Question: at which biaxial strain in the (0001) plane does the electronic permittivity of LiIO3 (P6_3) reach 3.715, within 0.020? We answer this with PBE calculations in VASP. Runs can be done at -2, -1, 0, +1 and +2 % and nowhere else. Any answer has to come from one of these settings.

Starting point: 0 %. This gives 3.639. We are below the target. With one point the direction is unclear, so the next run is at +1 %. It yields 3.550.

A straight line through the last two points hits the target near -0.9 %. Running at -1 %, the closest setting, gives 3.723. That is close enough to 3.715. We stop after three runs.